Finding the biaxial strain in the (010) plane that gives ZrTiO4 (P2_12_12) a target density

Target: a density of 4.911 g/cm³ for ZrTiO4 (P2_12_12), give or take 0.004 g/cm³. The setting to find is the biaxial strain in the (010) plane. Calculations are done with rigid-ion Morse in LAMMPS 22 Jul 2025. The available settings are -1.5, -1, -0.5 and 0 %. There are no runs at any other setting.

First run, at -1.5 %: 4.967 g/cm³.

Current value: too high. The physics says that stretching a crystal usually lowers its density, so the next setting is -0.5 %, and it yields 4.908 g/cm³.

This lies within the tolerance of the target, and the search is done.